The question is at which strain along [001] under uniaxial stress the transverse strain of Al2Au (antifluorite) comes to -0.4 %, within 0.1 %. It was answered by calculations with PET-OMat-S using UPET. Runs are restricted to the settings -1.5, -0.75, +0.75 and +1.5 %.

Initially, a value of -0.7 % was obtained at +1.5 %.

The result up to this point was too low. This, together with the fact that a crystal that is stretched in one direction usually shrinks across it, led to -0.75 % being calculated next, and 0.4 % was obtained.

By a linear estimate, the target is reached at about +0.89 %. The run at the nearest setting, +0.75 %, yielded -0.4 %.

This result is within the tolerance, so the search was concluded.

A complete list of the runs, arranged in order of execution, is given in the following table.

```json
[
  {"strain (%)": 1.5, "transverse strain (%)": -0.7},
  {"strain (%)": -0.75, "transverse strain (%)": 0.4},
  {"strain (%)": 0.75, "transverse strain (%)": -0.4}
]
```